The biaxial strain in the (001) plane giving Nb2Pb2O7 (Fd-3m) a band gap of 2.43 eV (within 0.01 eV) is sought. Each run uses HSE06@PBE in GPAW. Structures relaxed beforehand with PBE. Runs are available only at -2.4, -1.6, -0.8 and 0 %.

First run at 0 % gives 2.52 eV. Result of the first run is above the target. That run already sat at the limit of the range, so the search can only move one way. -0.8 % gives 2.48 eV. From a linear fit to the last two runs, target near -1.80 %. Closest setting -1.6 % gives 2.43 eV. This is within the tolerance around the target of 2.43 eV, so the search ends here after three runs.